Using ABINIT 10.8.3 with PBEsol, we locate the biaxial strain in the (001) plane at which GaAl3N4 (Pm) reaches a density of 3.95 g/cm³ to within 0.01 g/cm³. The available settings are limited to 0, +0.75, +1.5 and +2.25 %.

The search begins at +1.5 %, which gives 3.91 g/cm³. So far the result is too low. From physics, stretching a crystal usually lowers its density. This points to +0.75 %, and the run gives 3.95 g/cm³. The search therefore ends after two runs, since the result falls within the tolerance.